Using PBEsol in VASP, we determine at which pressure the lattice parameter c of TaNbCo5Ru (Pmm2) comes to 7.243 Å, within 0.003 Å. The runs were limited to 0, 2.5, 5 and 7.5 GPa, and any answer has to be chosen from among these settings.

We begin at 0 GPa, where the calculation gives 7.282 Å.
The value so far is too high. Since pressure usually shortens the lattice parameters, the next setting to try is 2.5 GPa, which gives 7.261 Å.
A straight line through the last two runs reaches the target at about 4.6 GPa. The nearest available setting is 5 GPa, which gives 7.241 Å.
This meets the target within the tolerance, and the search stops after three runs.